# Screening crystals that contain indium by effective hole mass

Among 12 crystals that contain indium, we want one whose effective hole mass is 1.81 mₑ, within 0.02 mₑ. The effective hole mass comes from LDA calculations in CP2K 2026.2, one crystal at a time. Structure relaxation was a separate step. It used another method, r2SCAN.

For each candidate, the band gap is known from earlier work. Here are the values.

| candidate | structure | band gap (eV) |
|---|---|---|
| ScGa2In3N6 | C2/m | 1.000 |
| Al5InN6 | P3m1 | 1.542 |
| Sc4GaIn3N8 | Pm | 0.943 |
| In2BN3 | P6_3mc | 0.456 |
| YScInN3 | Cm | 0.905 |
| YScInN3 | I4mm | 0.537 |
| ScIn2N3 | P3m1 | 0.682 |
| ScInO3 | R-3 | 3.110 |
| ScAlIn2N4 | C2/m | 1.461 |
| Al2Ga2InP5 | Imm2 | 1.332 |
| YInAsN | P3m1 | 0.717 |
| Sc3Ga3In2N8 | Pm | 1.328 |

Which candidate comes next? For crystals that contain indium, earlier results help. A larger band gap there mostly means a larger effective hole mass.

Candidate 1 is ScAlIn2N4. We get an effective hole mass of 0.46 mₑ. This is too low. So we pick a crystal with a larger band gap: ScInO3, with 3.110 eV. It gives 1.81 mₑ. This value is close enough to 1.81 mₑ. We have found our crystal.